## Dependence of the volume per atom of Y4AlPd4Bi (P4/m) on strain along [100] under uniaxial stress

The strain along [100] under uniaxial stress at which the volume per atom of Y4AlPd4Bi (P4/m) reaches 22.303 Å³, within 0.020 Å³, is determined from PBE calculations performed with Quantum ESPRESSO. Calculations were restricted to -3, -1.5, 0, +1.5 and +3 %.

The first run, at 0 %, gives 22.407 Å³.

The value obtained so far was too high. Since stretching a crystal usually gives it more volume, the search was moved to −3 %, where 22.215 Å³ was obtained.

Linear estimation based on the last two runs gives a setting of about −1.6 %. The run at −1.5 %, the closest available, results in 22.306 Å³.

The result falls within the tolerance, and the search was terminated at this point.